Picking from crystals of space group Cmcm by volume per atom

Goal: which of 11 crystals of space group Cmcm has a volume per atom of 13.41 Å³, within 0.70 Å³? Volume per atom calculated one candidate at a time, with PBE+D3(BJ) in the unnamed code. Known mean atomic mass for each candidate:

| candidate | mean atomic mass (u) |
|---|---|
| LaAl3Ag | 66 |
| GeS | 52 |
| PbSe | 143 |
| Cr | 52 |
| LaI3 | 130 |
| Ge | 73 |
| TiB | 29 |
| PbS | 120 |
| TiSi2 | 35 |
| SnSe | 99 |
| Ga | 70 |

For crystals of space group Cmcm, a higher mean atomic mass mostly goes with a larger volume per atom. That is from earlier results. We use it to pick the next candidate. Run 1 is LaI3. Its volume per atom comes out at 38.01 Å³. The value is too high. With a lower mean atomic mass of 29 u, TiB is next and gives 10.27 Å³. Linear estimate: mean atomic mass near 40 u. Nearest remaining candidate is TiSi2, at 35 u. Got 13.68 Å³. So this crystal meets the target of 13.41 Å³. Search finished after three runs.